Search for the biaxial strain in the (110) plane at which Ga3SbP2 (I-4m2) reaches a given mean nearest-neighbour distance

Goal: a mean nearest-neighbour distance of 2.4106 Å for Ga3SbP2 (I-4m2), within 0.0030 Å, by varying the biaxial strain in the (110) plane. All runs use PET-MAD-S 1.6+D3(BJ) in UPET 0.3.1. Runs are possible only at -4.5, -3, -1.5 and 0 %.

A first run at 0 % yields 2.4155 Å.

So far the value is too high. Given that stretching a crystal usually moves its atoms apart, -1.5 % is run next and produces 2.4029 Å.

Neither of the neighbouring settings -1.5 % and 0 % gives a result within the tolerance, although 2.4106 Å lies between their results. The nearer result is that of 0 %, 2.4155 Å. The target would be reached at about -0.6 % on a straight line between them.